# Target effective hole mass: a search over crystals that contain aluminium

The aim is to find, among 11 crystals that contain aluminium, one with an effective hole mass of 0.212 mₑ (tolerance 0.020 mₑ). Each candidate is calculated in turn with SCAN in GPAW 26.7.0. Relaxation of the structures was done earlier with PBEsol. Each candidate's minimum direct gap, from earlier calculations:

| candidate | minimum direct gap (eV) |
|---|---|
| MgAl2C2 (P-3m1) | 3.4 |
| Al4GaP5 (Imm2) | 2.0 |
| Al3As2P (P3m1) | 2.6 |
| YAlN2 (P3m1) | 2.9 |
| Al2BAs2P (P3m1) | 0.9 |
| Al2GaBN4 (P3m1) | 4.0 |
| AlGaSbAs (R3m) | 0.7 |
| Al2CuAgSe4 (I-4) | 1.4 |
| Al3P2N (P3m1) | 0.5 |
| Al2GaAs2P (P3m1) | 1.8 |
| Al2SbAs (P-4m2) | 1.0 |

The choice is guided by earlier results for crystals that contain aluminium: where the minimum direct gap is larger, the effective hole mass is mostly larger.

1. We start with Al3As2P, which gives 0.328 mₑ.
2. Too high. Next is Al4GaP5, with the smaller minimum direct gap of 2.0 eV, giving 0.335 mₑ.
3. Al4GaP5 took the value further from the target despite its minimum direct gap, so the rule of thumb has limits here. We continue. Since the value is too high, we pick Al2GaAs2P with its smaller minimum direct gap (1.8 eV) and obtain 0.222 mₑ.

That matches 0.212 mₑ within tolerance, and this crystal is the one looked for, found after three runs.